Value of the biaxial strain in the (110) plane for a chosen volume per atom in BaTiO3 (P4mm)

Which biaxial strain in the (110) plane gives BaTiO3 (P4mm) a volume per atom of 13.21 Å³, within 0.05 Å³? Runs with PBE in GPAW settle the question. Calculations are available only at the following settings: -2.4, -1.2, 0, +1.2 and +2.4 %.

The first run, at 0 %, gives 13.43 Å³.

Because stretching a crystal usually gives it more volume and the value so far is too high, -1.2 % is the setting to try next. It gives 13.19 Å³.

With this value inside the tolerance, the search is complete after two runs.